The question is at which strain along [001] under uniaxial stress the minimum direct gap of NbInTe2O2 (P2_1) reaches 1.113 eV, within 0.010 eV. Calculations with HSE06@PBE in GPAW 26.7.0 provide the answer. The underlying structures are those obtained from an earlier relaxation with PBEsol. Only the settings -2, -1, 0, +1 and +2 % can be examined, as the runs are restricted to these values.

The value obtained at 0 %, the starting point, is 1.146 eV.
The value is too high, but the direction of the required change is not yet known. A calculation at -2 % gives 1.164 eV.
The last step went in the wrong direction, so the next calculation is made on the other side, at +1 %. It gives 1.093 eV.
Between 0 % and +1 %, two adjacent settings among those available, the result passes through the target of 1.113 eV without either one falling within the tolerance. Of these, +1 % is closer, at 1.093 eV, and linear interpolation suggests the target would be met at about +0.6 %.